This entry searches 13 crystals of three elements for one with a formation energy of −3.0153 eV/atom, within 0.1000 eV/atom. Candidates are calculated one by one with PBEsol in VASP. From earlier calculations, the candidates have the following values of mean nearest-neighbour distance.

```
candidate	structure	mean nearest-neighbour distance (Å)
Sc4AlN5	I4/m	2.16
TiSiO4	Fmmm	1.68
CrWO6	Imma	1.73
Y2MgC2	P-6m2	2.31
Zn6Te5Se	Cm	2.55
NaAgCl2	P3m1	2.75
Sr3Ta2O8	R-3m	1.99
Zn2Cd3O5	I4/mmm	2.13
Ti3AlN4	P3m1	1.93
Ga6AsN5	P3m1	1.99
Nb6SnPb	Pm-3	2.68
LiMnCl3	R-3	2.47
ScTi3Ru4	Im-3m	2.66
```

For crystals of three elements, mean nearest-neighbour distance and formation energy mostly rise together: a larger mean nearest-neighbour distance, a higher formation energy. This guides which candidate comes next.

1. The first candidate is Sc4AlN5. Its formation energy is −1.8728 eV/atom.
2. This is too high. The next candidate is TiSiO4, whose mean nearest-neighbour distance is smaller, at 1.68 Å. It gives −2.9417 eV/atom.

This is the one that was looked for, with the target of −3.0153 eV/atom met.